Matching a required minimum direct gap within crystals of space group C2/m

Goal: among 11 crystals of space group C2/m, find one with a minimum direct gap of 2.0 eV within 0.1 eV. The minimum direct gap is computed with r2SCAN in VASP 6.6.1 for one candidate after another.

The table below lists the volume per atom of each candidate from earlier calculations.

```
candidate   volume per atom (Å³)
Zr3Si2O10                  11.71
Hg2Pb3S5                   24.44
TiGe3O8                     9.63
Sr2HfSnO6                  13.46
ZnPb4Te5                   32.91
Si3Sn2                     25.32
Mg4HfSiO8                  10.61
Sc2AlIn2N5                 11.36
Sc2O3                      12.13
ZnSn2O3                    16.23
LaLuSe3                    28.49
```

Earlier results for crystals of space group C2/m show that those with a larger volume per atom mostly have a smaller minimum direct gap. This relation guides the choice among the candidates. First run: LaLuSe3, giving 1.6 eV. That is too low, so the next candidate should have a smaller volume per atom. I chose Si3Sn2, whose volume per atom is 25.32 Å³. It gives 0.5 eV. The result for Si3Sn2 moved away from the target, against the rule of thumb, so volume per atom is not the only factor. I continue the search. Since the result is below the target, I picked a crystal with a smaller volume per atom: ZnSn2O3, at 16.23 Å³. It gives 2.0 eV. That matches the target of 2.0 eV, and the search ends after three runs.